The volume per atom of Ti4CoNiCu2 (P4mm) depends on the biaxial strain in the (110) plane, and the task is to find the setting at which it equals 14.09 Å³ within 0.02 Å³. All calculations use SevenNet-l3i5 in SevenNet. Runs can be carried out only at 0, +1.2, +2.4 and +3.6 %, so the answer has to be found among these settings.

The initial run is made at +3.6 % and gives 14.57 Å³. So far the value is too high. Since stretching a crystal usually gives it more volume, the next setting should lie on the side that corrects this, and +1.2 % was chosen. It gave 14.24 Å³. By a linear estimate from the two most recent runs, the target lies at about +0.1 %. The calculation at the nearest available setting, 0 %, gives 14.08 Å³. The value now agrees with the target of 14.09 Å³ within the tolerance, and the search is complete after three runs.